## Search over share of Hg replaced by Zn for a chosen volume per atom of HgSe (zinc blende)

The question is at which share of Hg replaced by Zn the volume per atom of HgSe (zinc blende) reaches 23.82 Å³, within 0.30 Å³. This is answered by calculations with Stillinger-Weber in LAMMPS. Runs can only be performed at the following settings: 0, 25, 50, 75 and 100 %.

The first run, at 25 %, gives 26.73 Å³. Too high a value is obtained. To find the direction, a further run was made at 75 %, with a result of 23.98 Å³. The target of 23.82 Å³ is thus met within tolerance, and the search stops here.